Searching crystals of space group I-4m2 for a given formation energy

Which of 11 crystals of space group I-4m2 has a formation energy of -3.7477 eV/atom, within 0.1000 eV/atom? The formation energy is calculated with LDA in VASP 6.6.1, one candidate at a time.

From earlier calculations, the mean nearest-neighbour distance is known for every candidate:

| candidate | mean nearest-neighbour distance (Å) |
|---|---|
| PdPtSi | 2.442 |
| HfTiO4 | 1.963 |
| Sc2GeTe2S2 | 2.655 |
| SiGe9 | 2.421 |
| AlIn6As7 | 2.579 |
| LaNbSi2O8 | 1.735 |
| In2BBi2P | 2.491 |
| AlIn6P7 | 2.491 |
| AlIn6Sb7 | 2.769 |
| HfTiSiGeO8 | 1.735 |
| Al2InAs3 | 2.475 |

The choice is guided by earlier results for crystals of space group I-4m2: where the mean nearest-neighbour distance is larger, the formation energy is mostly higher as well.

The first candidate is Sc2GeTe2S2, with a formation energy of -1.0387 eV/atom.

Above the target. HfTiO4 has a smaller mean nearest-neighbour distance, 1.963 Å, and gives -3.6780 eV/atom.

This meets the target: HfTiO4, with -3.6780 eV/atom. Total: two runs.